Here the aim is to adjust the share of Te replaced by Se until the volume per atom of Te (P3_121) comes within 0.400 Å³ of 30.610 Å³. Each run is a calculation with PBE+D3(BJ) in the unnamed plane-wave code. In the present case, a calculation can be run at 0, 16.7, 50, 83.3 and 100 % only.

The first run, at 0 %, gives 32.094 Å³.
Since the first run sat at the edge of the available settings and its value was too high, the remaining settings all lie on one side. Of these, 16.7 % is tried next and gives 30.779 Å³.
The value agrees with the target of 30.610 Å³ within the tolerance, which concludes the search after two runs.